The question for RbKCa2F6 (Fm-3m) is at which strain along [001] under uniaxial stress its volume per atom reaches 17.235 Å³, within 0.020 Å³. We answer it with WC calculations in SIESTA. The calculations can be done at 0, +1, +2 and +3 % and at no other settings.

At +2 %, the starting point, the result is 17.370 Å³. Our current value was too high. Physics helps here: stretching a crystal usually gives it more volume. That fixes the side of the next setting, 0 %, and the run there gave 17.117 Å³. A straight line through the last two runs reaches the target at about +0.9 %. The nearest setting available is +1 %, and it gives 17.239 Å³. This lies close enough to the target value of 17.235 Å³, so no further runs are needed.